SevenNet-l3i5 calculations in SevenNet are used to identify, among 13 crystals that contain aluminium, a crystal whose shear modulus equals 24.1 GPa within 4.0 GPa. One candidate is calculated at a time. For each candidate, the formation energy obtained in earlier calculations is summarised in the table below.

| candidate | structure | formation energy (eV/atom) |
|---|---|---|
| Al4CoNiAg2 | I4mm | -0.2513 |
| Al3NiRhRu | P4mm | -0.8456 |
| Al4CuAg | P4/mmm | 0.0389 |
| Y2TiAlO6 | P4/mmm | -3.0519 |
| NbAlW2 | Heusler | -0.0144 |
| AlGaCdTe4 | I-4 | -0.4388 |
| La3AlO6 | R32 | -3.2477 |
| Al5GaSbAs5 | Pm | -0.4079 |
| AlCuRh2 | P4/mmm | -0.5556 |
| Al5GaN6 | P31m | -1.2967 |
| AlInCu2Te4 | I-4 | -0.3187 |
| LuScAlBiO6 | R3 | -2.7512 |
| NbAlO4 | P2_1/c | -2.5224 |

The choice of candidates is guided by earlier results for crystals that contain aluminium, in which those with a higher formation energy mostly show a lower shear modulus.

The first candidate, AlCuRh2, yields a shear modulus of 75.6 GPa. The result lies above the target, and the next candidate is therefore NbAlW2, whose formation energy is higher at -0.0144 eV/atom. A value of 70.4 GPa is obtained. The value exceeds the target, so a candidate with a higher formation energy is chosen. For Al4CuAg (0.0389 eV/atom), 26.7 GPa is obtained. With this value, the target of 24.1 GPa is reached, and this crystal was taken as the answer after three runs.